Problem: for VRuO4 (P2_1/c), which biaxial strain in the (001) plane brings the density to 6.43 g/cm³ within 0.01 g/cm³? Each trial is a PBEsol calculation in SIESTA. The search is restricted to -2, -1, 0, +1 and +2 %, since no other settings can be run.

At 0 %, the first run gives 6.57 g/cm³. The value is too high. We know that stretching a crystal usually lowers its density, so +1 % is the setting to try, and it yields 6.50 g/cm³. The last two runs, joined by a straight line, meet the target at about +2.0 %. At +2 %, the nearest setting, the result is 6.43 g/cm³. This matches 6.43 g/cm³ within the tolerance, which ends the search.